This search uses PBE in ABINIT to find out at which biaxial strain in the (100) plane the density of ReW (Cmmm) comes to 19.523 g/cm³, within 0.030 g/cm³. Runs can be done only at -2, -1, 0, +1 and +2 %, and at no other settings.

We start at 0 %, which gives 19.712 g/cm³. So far the result is too high, and stretching a crystal usually lowers its density. That points to +1 %, and the run there gives 19.536 g/cm³. That falls within tolerance, which finishes the search in two runs.